Calculations with PET-OMAD-S in UPET 0.3.1 were used to determine the pressure at which the mean nearest-neighbour distance of Ca (fcc) reaches 3.789 Å, within 0.030 Å. No settings other than 0, 2, 4 and 8 GPa were considered in the calculations.

A first run is made at 0 GPa. It gives 3.855 Å. The next run used 4 GPa, which gave 3.635 Å. This setting was chosen on the side indicated by physics, since pressure usually brings the atoms closer together and the preceding value was too high. The last two runs, joined by a straight line, place the target at about 1.2 GPa. At 2 GPa, the nearest setting available, 3.730 Å is obtained. Between the neighbouring settings 0 GPa and 2 GPa the result passes through the target 3.789 Å, but neither setting gives a value within the tolerance. A straight line through the two results meets the target at about 1.1 GPa. The closer setting is 2 GPa, with 3.730 Å.